Which strain along [100] under uniaxial stress gives SnSiO4 (Cmmm) a band gap of 1.538 eV? The tolerance is 0.010 eV. Runs with PBE+D3 in SIESTA 5.4.2 settle this. Runs are available only at the following settings: -1.6, -0.8, 0, +0.8 and +1.6 %.

A first calculation at +0.8 % yields 1.469 eV. This is too low. One run does not show which way to go. A second run at +1.6 % gives 1.406 eV.

By a linear estimate, the target lies near −0.08 %. The next run uses 0 %, which is nearest. It gives 1.536 eV. This value counts as a match for the target of 1.538 eV. The search ends here.